### Matching a target lattice parameter c in Ti2I3Cl3 (Pm) by varying the share of I replaced by Br

The target is a lattice parameter c of 6.7606 Å for Ti2I3Cl3 (Pm), to within 0.0300 Å. Runs with optB88-vdW in SIESTA at different values of the share of I replaced by Br are used to locate it. The available settings for this search are 0, 33.3, 66.7 and 100 %, so the answer has to be taken from these alone.

A first calculation at 0 % gives a value of 7.0527 Å. Since the value from the first run is too high and that run already used the end of the range, every remaining candidate lies on one side. The next candidate, 33.3 %, gives 6.9140 Å. Drawing a straight line through the two most recent points gives roughly 70 % for the target. The closest setting we can use is 66.7 %, and it yields 6.7632 Å. This is within the tolerance of the target, so the search ends here.